This search aimed to find, among 13 crystals that contain magnesium, one whose band gap came within 0.200 eV of 6.923 eV. Each candidate was calculated in turn with PBE using Quantum ESPRESSO.

Each candidate's mean atomic mass was available in advance and is shown in the table below.

```
candidate	mean atomic mass (u)
MgZnGeO4 (I2_12_12_1)	32.33
SrMg2N2 (P-3m1)	32.85
Mg2Zn3Cd2Te7 (R3m)	97.34
MgCd3O4 (Cm)	53.19
Mg2Zn3O5 (I-4m2)	32.47
MgGe2O5 (Cmcm)	31.20
MgWH2O5 (P-1)	32.24
MgGeO3 (C2/m)	28.99
MgZrF6 (Fm-3m)	28.69
MgCd2Br6 (P-3m1)	80.95
MgSeO (R3)	39.76
Y2MgSe4 (P-6m2)	74.00
MgF2 (rutile)	20.77
```

In selecting candidates, I relied on the trend found earlier for crystals that contain magnesium: those with a higher mean atomic mass mostly showed a smaller band gap.

1. The search began with Mg2Zn3Cd2Te7, which gave 0.810 eV.
2. The result was too low. A candidate with a lower mean atomic mass was therefore chosen, MgZrF6 at 28.69 u, and it gave 6.793 eV.

This was the crystal that had been sought, and the search ended there.